Volume per atom of TaW3Mo3 (Cm) as a function of biaxial strain in the (001) plane

Problem: find the biaxial strain in the (001) plane for which the volume per atom of TaW3Mo3 (Cm) equals 16.28 Å³ within a tolerance of 0.02 Å³. Calculations use PBE in GPAW 26.7.0. Consider only -0.5, 0, +0.5 and +1 %, since runs at any other setting are not possible here.

Start with 0 %. The result is 16.22 Å³. The current result is too low. It is known that stretching a crystal usually gives it more volume. The search therefore moves to +1 %, which gives 16.41 Å³. A straight line through the last two runs reaches the target at about +0.32 %. The nearest available setting is +0.5 %, which gives 16.32 Å³. The settings 0 % and +0.5 % are neighbours, and the target 16.28 Å³ lies between their results, but neither result is within the tolerance. The closer of the two is +0.5 %, with 16.32 Å³. Linear interpolation between the two results reaches the target at about +0.30 %.